The search ran over 12 crystals of space group P-3m1, looking for a mean nearest-neighbour distance of 1.8947 Å within 0.0300 Å. Candidates were calculated one after another with MACE-MPA-0 in MACE 0.3.16. This was the mean atomic mass we already knew for each candidate:

```
candidate   mean atomic mass (u)
BaSr2Sn3O9                    54
SrCd2Bi2                     146
NaAu3O2                      108
PdIr                         149
Hf2TaC2N                      96
Li6I3N                        44
Cr2CN                         33
Fe3Co2Pt                      80
MgHfCu2S4                     57
Gd2SeO2                       85
Hf3CN2                        96
La2LuAl3O9                    45
```

Among crystals of space group P-3m1, earlier results showed a higher mean atomic mass mostly going with a larger mean nearest-neighbour distance, and that guided which candidate we picked. The first candidate was PdIr, and its mean nearest-neighbour distance came out as 2.7245 Å. The value was too high. Next came La2LuAl3O9, a crystal with a lower mean atomic mass (45 u), and it gave 2.0307 Å. With the result above the target, we chose Cr2CN, which had a lower mean atomic mass at 33 u, and got 1.9127 Å. That matched the target of 1.8947 Å, and the search ended after three runs.